We want the pressure at which YRh (CsCl type) has a maximum zone-centre phonon frequency without LO shift of 139.18 cm⁻¹. A deviation of up to 1.00 cm⁻¹ is acceptable. The calculations use PBE in VASP 6.6.1. Runs are possible only at the settings 0, 2, 4 and 8 GPa.

We begin at 8 GPa. The result is 158.30 cm⁻¹. The first setting lies at the end of the range. Its value is too high. So the search continues on the one side that is left, with 4 GPa. This gives 149.37 cm⁻¹. A straight line through the last two runs reaches the target at about −0.6 GPa. The nearest available setting is 0 GPa. It gives 139.18 cm⁻¹. The tolerance is met. The search took three runs.